The question is at which biaxial strain in the (001) plane the strain normal to the plane of LaScAl2O6 (Imm2) reaches -0.982 %, within 0.100 %. It is answered by calculations with MACE-MPA-0 in MACE. At settings other than -1.6, -0.8, +0.8 and +1.6 %, no runs could be done.

The first run, at -0.8 %, gives 0.495 %. It is known that a crystal that is stretched in a plane usually gets thinner across it. With the current value too high, the search therefore moves to +1.6 %, where the result is -0.965 %. Since this value satisfies the tolerance, the search terminates after two runs.